# The biaxial strain in the (100) plane at which TaNbW2As8 (Cm) reaches a target volume per atom

We determine the biaxial strain in the (100) plane for which the volume per atom of TaNbW2As8 (Cm) equals 17.22 Å³ within 0.04 Å³, and we do so by running PET-MAD-S 1.6 calculations in UPET. Only the settings -3, -2, -1 and 0 % are open to us for calculations.

The search starts at 0 %, where the result is 17.71 Å³. The current value is too high, and stretching a crystal usually gives it more volume. The next setting is therefore -2 %. It returns 17.21 Å³. This lies within the tolerance of the target, so the search ends after two runs. An interpolation between the runs gives about -1.96 % as the setting for exactly 17.22 Å³.